For WMoTe4 (C2/m), the aim is a volume per atom of 26.652 Å³, within 0.020 Å³, by adjusting the strain along [010] under uniaxial stress. Each run is calculated with rev-vdW-DF2 in CP2K. Calculations are available only at -0.75, 0, +0.75 and +1.5 %.

The initial run at -0.75 % yields 26.419 Å³.

It is known that stretching a crystal usually gives it more volume. As the current value is too low, the next run uses +0.75 % and gives 26.646 Å³.

This falls within the tolerance, which concludes the search.